The question is which of 9 crystals that contain magnesium reaches a volume per atom of 11.3 Å³, with a tolerance of 0.7 Å³. r2SCAN calculations in VASP 6.6.1 test one candidate at a time. Already available for each candidate is its mean atomic mass, as follows.

| candidate | structure | mean atomic mass (u) |
|---|---|---|
| Mg3Sb2As2P2 | P-42m | 59 |
| MgPb2Te2Se | I4mm | 129 |
| CaMg4PbS6O24 | P-3 | 26 |
| MgCu2 | I4/mmm | 50 |
| MgZn2CdTe2Se2 | Cmm2 | 85 |
| MgCuPCl | P4/mmm | 39 |
| CaMg3H8 | Immm | 10 |
| Mg5PbTeSe4S | Cm | 67 |
| Mg2Zn3O5 | Imm2 | 32 |

Among crystals that contain magnesium, a higher mean atomic mass mostly goes with a larger volume per atom, according to earlier results. The choice of candidate follows this. The search starts with Mg5PbTeSe4S, which gives 28.6 Å³. Too high, so the search moves to a lower mean atomic mass. CaMg3H8, at 10 u, gives 11.3 Å³. Its result matches the target of 11.3 Å³ within the tolerance, and the search stops after two runs.